**A target effective hole mass among crystals of space group I2_12_12_1**

We seek a crystal among 9 crystals of space group I2_12_12_1 with an effective hole mass of 0.19 mₑ, within 0.04 mₑ. The effective hole mass is computed for one candidate at a time. The calculations use PBEsol in Quantum ESPRESSO. The band gap of every candidate is known from earlier calculations. It is shown below.

```
candidate  band gap (eV)
MgSiSbAs           0.559
LaZrNO2            2.204
ZrHfSiN4           1.368
AlGaAsN            1.054
TiSeS              0.966
MgSiAsP            1.083
GaInAsP            0.370
Cd2SeS             0.673
LaHfNO2            2.443
```

We limit the rule to crystals of space group I2_12_12_1. For these, earlier results show that a larger band gap mostly means a larger effective hole mass. The next candidate is chosen accordingly. The first calculation is for LaHfNO2. It yields 1.15 mₑ. This is too high. So a crystal with a smaller band gap comes next. That is ZrHfSiN4, with a band gap of 1.368 eV. It gives 1.00 mₑ. Too high. The next candidate needs a smaller band gap. We take GaInAsP, at 0.370 eV. The result is 0.07 mₑ. A straight line through the last two results puts the target at a band gap of about 0.499 eV. Among those left, MgSiSbAs comes nearest, at 0.559 eV. It gives 0.16 mₑ. 0.16 mₑ is close enough to 0.19 mₑ. So MgSiSbAs is the answer, found after four runs.